Here I try to find, out of 16 crystals of the Cu3Au type, one whose Young's modulus is 157 GPa within 7 GPa. Each candidate is calculated separately with rev-vdW-DF2 in CP2K. For each candidate, the mean nearest-neighbour distance is available from earlier calculations:

```
candidate,mean nearest-neighbour distance (Å)
LaPb3,3.539
AgPt3,2.817
Ag3Au,2.910
LaPd3,2.988
Pd3Sn,2.864
Al3Rh,2.737
YPd3,2.902
LuGa3,2.960
LuAl3,2.950
LuMg3,3.254
ZrPd3,2.833
Pd3Pb,2.909
LuIn3,3.238
Ag3Pt,2.884
GaIr3,2.733
LaSn3,3.448
```

For crystals of the Cu3Au type, a larger mean nearest-neighbour distance has mostly gone with a lower Young's modulus in earlier results, and this guided my choice.

1. The first candidate is ZrPd3, with a Young's modulus of 221 GPa.
2. That is too high, so I take a crystal with a larger mean nearest-neighbour distance next: LaPd3, with 2.988 Å. It gives 128 GPa.
3. From a straight line through the last two points, the target should lie at a mean nearest-neighbour distance of about 2.940 Å. Among the remaining crystals, LuAl3 at 2.950 Å is closest. It gives 153 GPa.

This crystal meets the target of 157 GPa, which ends the search.